We searched 11 films that contain sulfur for an ionisation energy of 4.29 eV (within 0.10 eV). The ionisation energy of each candidate was computed in turn with PBE+D3 in SIESTA 5.4.2. For reference, the table below lists the band gap of each candidate, taken from earlier calculations.

\begin{tabular}{lrrr}
\hline
candidate & crystal structure & film & band gap (eV) \\
\hline
Zn3Te2S(10-10) & – & 11 Å, S at the surface & 1.6 \\
CdS(110) & zinc blende & 12.4 Å & 1.7 \\
CdHgSeS(11-20) & R3m & 4.2 Å & 1.8 \\
Al2S3(10-11) & R-3c & 7.5 Å & 2.7 \\
Zn5Se3S2(110) & – & 10 Å, S at the surface & 1.9 \\
CdHgTeS(11-20) & R3m & 6.6 Å & 1.2 \\
BaSnS2(010) & P2\_1/c & 12.0 Å & 1.8 \\
BaAg2S2(11-20) & P-3m1 & 8.8 Å & 1.3 \\
NaBiS2(11-20) & R-3m & 6.0 Å & 0.5 \\
CdSO4(100) & Pmn2\_1 & 9.9 Å & 2.5 \\
Cd4SeS3(010) & Cm & 10.6 Å & 1.8 \\
\hline
\end{tabular}

For films that contain sulfur, earlier results indicate that the ionisation energy is mostly higher where the band gap is larger. We rely on this when choosing candidates.

The first candidate is Cd4SeS3(010), with an ionisation energy of 5.89 eV. The result exceeds the target, which points to a smaller band gap. We therefore take CdHgTeS(11-20) (1.2 eV) and obtain 5.36 eV. Being above the target, this calls for a candidate with a smaller band gap. NaBiS2(11-20), at 0.5 eV, gives 4.34 eV. This meets the target of 4.29 eV within the tolerance, so the search ends with this crystal.